Zr3TiN4 (Pmmm): matching a target volume per atom through the biaxial strain in the (010) plane

For Zr3TiN4 (Pmmm), we looked for the biaxial strain in the (010) plane at which the volume per atom was 11.301 Å³, give or take 0.030 Å³. We ran PBE in VASP 6.6.1 at one setting after another. We restricted ourselves to -1.6, -0.8, 0, +0.8 and +1.6 %, because no calculations could be carried out at any other setting.

At 0 %, the first calculation gave 11.576 Å³.

At this point the value was too high. We knew that stretching a crystal usually gives it more volume, so we chose -1.6 % as the next setting, on the side that this pointed to. It gave 11.291 Å³.

That result fell within the tolerance of the target, and we ended the search after two runs.

For reference, interpolation between the runs suggested that exactly 11.301 Å³ lay at about -1.544 %.